I looked for the biaxial strain in the (0001) plane at which the band gap of ScBO3 (R-3c) comes to 4.064 eV, within 0.020 eV, using PBE in VASP 6.6.1. The setup allows runs at 0, +1.2, +2.4 and +3.6 % and at no other settings.

At 0 %, the first run gives 4.135 eV. With the first run at the limit of the range giving a value that was too high, every remaining setting lies on one side of it. Next in line was +1.2 %, which gave 4.057 eV. This lies within the tolerance of the target, which ends the search. An interpolation between the runs places exactly 4.064 eV at about +1.09 %.